A target effective hole mass among crystals that contain nitrogen

There are 14 candidates, all crystals that contain nitrogen. The goal is an effective hole mass of 0.512 mₑ, with a tolerance of 0.050 mₑ. Calculations use r2SCAN in VASP 6.6.1, one crystal at a time. All crystal structures come from an earlier relaxation with PBEsol. The minimum direct gap of every candidate is known from earlier calculations. It is listed below.

```json
[
  {"candidate": "YAl2InN4 (P2/m)", "minimum direct gap (eV)": 2.1},
  {"candidate": "B2PN (P3m1)", "minimum direct gap (eV)": 1.1},
  {"candidate": "YAl2GaN4 (P-42m)", "minimum direct gap (eV)": 3.1},
  {"candidate": "Si3Ge3N8 (Cc)", "minimum direct gap (eV)": 4.0},
  {"candidate": "B4As2PN (P-42m)", "minimum direct gap (eV)": 0.7},
  {"candidate": "BN (zinc blende)", "minimum direct gap (eV)": 9.6},
  {"candidate": "Ga2BiN3 (Cm)", "minimum direct gap (eV)": 1.0},
  {"candidate": "Sc3Al2N5 (Immm)", "minimum direct gap (eV)": 1.5},
  {"candidate": "Al5InN6 (P3m1)", "minimum direct gap (eV)": 1.9},
  {"candidate": "Sc2Al2InN5 (R-3m)", "minimum direct gap (eV)": 2.1},
  {"candidate": "Al2GaB3N6 (Cm)", "minimum direct gap (eV)": 4.7},
  {"candidate": "AlGaIn4N6 (Cm)", "minimum direct gap (eV)": 0.8},
  {"candidate": "ScBN2 (P3m1)", "minimum direct gap (eV)": 2.4},
  {"candidate": "Li4LaNbN4 (P2/m)", "minimum direct gap (eV)": 1.2}
]
```

Earlier results cover crystals that contain nitrogen. In these, the effective hole mass is mostly larger where the minimum direct gap is larger. The search uses this as a guide. Candidate one is B2PN. Result: 0.301 mₑ. This undershoots. The search turns to YAl2InN4, whose minimum direct gap is larger at 2.1 eV. The result is 0.594 mₑ. Linear estimate for the minimum direct gap: about 1.8 eV. Nearest remaining candidate: Al5InN6, at 1.9 eV. Result: 0.809 mₑ. Al5InN6 breaks the rule of thumb. Its result lies further from the target. So the minimum direct gap is not all that counts. Since the result is too high, the next candidate has a smaller minimum direct gap. Li4LaNbN4, with 1.2 eV, gives 0.534 mₑ. This is the crystal sought. The search ends after four runs.